The task was to find which of 13 films with (0001) faces had a surface energy of 0.4 J/m², within 0.1 J/m². The surface energy was calculated with MEAM in LAMMPS for one candidate at a time. From earlier calculations, the mean nearest-neighbour distance of every candidate was already known. These values are listed below.

| candidate | crystal structure | film | mean nearest-neighbour distance (Å) |
|---|---|---|---|
| Li(0001) | R-3m | 7.4 Å | 3.016 |
| Fe2Ni(0001) | CdI2 type | 12.1 Å | 2.412 |
| MnFe2Ni9(0001) | P-3m1 | 18.2 Å | 2.487 |
| Ag(0001) | P6_3/mmc | 16.4 Å | 2.855 |
| Pd(0001) | hcp | 18.5 Å | 2.741 |
| MnFe2(0001) | CdI2 type | 4.9 Å | 2.399 |
| Al3Ni2(0001) | P-3m1 | 4.9 Å | 2.417 |
| Cu(0001) | hcp | 22.7 Å | 2.538 |
| Fe4Co(0001) | R-3m | 12.3 Å | 2.417 |
| TiNi3(0001) | P6_3/mmc | 10.3 Å | 2.506 |
| FeCo2(0001) | CdI2 type | 6.2 Å | 2.507 |
| CoNi3(0001) | P6_3/mmc | 6.0 Å | 2.464 |
| LiMg2(0001) | P6_3/mmc | 22.7 Å | 3.010 |

The choice was guided by earlier results for films with (0001) faces, in which a larger mean nearest-neighbour distance was mostly found together with a lower surface energy.

For the first candidate, Pd(0001), the surface energy was 1.4 J/m². This was too high, so a crystal with a larger mean nearest-neighbour distance was chosen next: Li(0001), whose mean nearest-neighbour distance was 3.016 Å. It gave 0.4 J/m². This crystal was therefore the one sought, found after two runs.